### Biaxial strain in the (001) plane and the band gap of GeBr4 (P-43m)

Sought here is the biaxial strain in the (001) plane at which GeBr4 (P-43m) attains a band gap of 3.695 eV, within 0.010 eV, as calculated with HSE06@PBE in GPAW 26.7.0. Geometries come from an earlier relaxation with r2SCAN+D3(BJ). Only the following settings are available for the runs: 0, +1.5, +3 and +4.5 %.

With the first setting, 0 %, the value is 3.488 eV. Because the opening run already used the outermost setting and came out too low, the search could move in one direction only. The next run used +1.5 %, with the result 3.553 eV. From a linear estimate through the last two runs, the target lies at about +4.8 %. The closest setting, +4.5 %, gives 3.688 eV. The target of 3.695 eV is met within the tolerance, and no further runs are needed.

All runs described above are listed below in the order in which they were made.

| strain (%) | band gap (eV) |
|---|---|
| 0 | 3.488 |
| 1.5 | 3.553 |
| 4.5 | 3.688 |